This section determines the pressure at which the volume per atom of Ni2AsI (R3m) reaches 19.538 Å³, within 0.030 Å³. The question is answered by calculations with rev-vdW-DF2 in VASP 6.6.1. Only the settings 0, 0.5, 1 and 1.5 GPa are accessible to calculation.

An initial calculation at 0 GPa yields 20.011 Å³. It is known that pressure lowers the volume per atom. As the value at this stage is too high, the search proceeds to 1 GPa, which gives 19.551 Å³. The value falls within the accepted tolerance, which brings the search to an end after two runs.